Search for the biaxial strain in the (010) plane that brings the mean nearest-neighbour distance of Si2GeSn3N8 (Imm2) to 1.939 Å, within 0.001 Å, using PBEsol calculations in VASP 6.6.1. We are restricted to -2.4, -1.6, -0.8 and 0 %. Any other setting cannot be run.

Starting at 0 % gives 1.948 Å.

As the value is too high and stretching a crystal usually moves its atoms apart, the search moves to -0.8 %. This gives 1.940 Å. This is close enough to 1.939 Å, so the search ends here, after two runs.